Goal: the biaxial strain in the (001) plane at which NbSbO5 (Cc) has a minimum direct gap of 3.869 eV, within 0.010 eV. Calculations with HSE06@PBE in GPAW. The input structures are PBE relaxed structures. Choice of setting is restricted to -2.4, -1.6, -0.8 and 0 %.

Start at 0 %, giving 3.776 eV. Value too low at the extreme setting of the first run. That leaves settings on one side only. Next: −1.6 %, giving 3.909 eV. By a linear estimate the target lies at about −1.12 %. Next run at −0.8 %, the nearest setting: 3.843 eV. No setting meets the target. The target of 3.869 eV lies between the results for −1.6 % and −0.8 %, but neither is within tolerance. Closest is −0.8 %, with 3.843 eV. A straight line between the two results reaches the target at about −1.12 %.